For LiHO (P4/nmm) I look for the number of layers that brings the electron affinity to 1.034 eV within 0.006 eV. The runs are PBE+D3(BJ) calculations done in the unnamed code. Only the settings 1, 2, 3 and 5 layers are open to calculation.

The run at 1 layer comes first and gives 1.171 eV. I began at an extreme setting, and the value came out too high. That leaves the settings on a single side, and of these I take 3 layers next. The result is 1.052 eV.

The direction was right but the step too short. At 5 layers, further on, the result is 1.038 eV. This is within the tolerance, so I stop here.